The aim is to identify, among 8 films that contain sodium, a crystal whose ionisation energy is 6.14 eV to within 0.08 eV. Candidates are calculated one after another with HSEsol using VASP. Structural relaxation was carried out separately, with PBEsol, before the properties were computed. The band gap of each candidate is known from earlier calculations and is listed below.

| candidate | crystal structure | film | band gap (eV) |
|---|---|---|---|
| NaCl(110) | rock salt | 4.0 Å | 5.78 |
| NaLi9O5(311) | – | 14 Å, Na at the surface | 2.47 |
| Na4H2BrCl(11-20) | – | 7 Å, Br at the surface | 4.28 |
| NaLiH4N2(010) | Fdd2 | 10.5 Å | 3.57 |
| Na2HCl(11-20) | – | 7 Å, Cl at the surface | 4.24 |
| NaBeAs(11-20) | P6_3/mmc | 3.8 Å | 2.29 |
| NaZnP(100) | P4/nmm | 12.0 Å | 1.47 |
| Na4H2ClF(11-20) | – | 7 Å, F at the surface | 3.68 |

Earlier results for films that contain sodium show that those with a larger band gap mostly have a higher ionisation energy. This guides the choice of the next candidate.

1. The search starts with NaLi9O5(311), which gives 3.50 eV.
2. This result is too low. A crystal with a larger band gap is therefore next. This is NaCl(110), with a band gap of 5.78 eV. It gives 7.49 eV.
3. The straight line through the two most recent results reaches the target at a band gap of about 4.66 eV. Na4H2BrCl(11-20), whose band gap of 4.28 eV is nearest, yields 5.78 eV.

The search ended without a match. Taken together, the results so far and the search rule place the wanted crystal at a band gap between 4.28 eV and 5.78 eV, but none of the untried candidates falls in that range. The closest result was that of Na4H2BrCl(11-20), at 5.78 eV.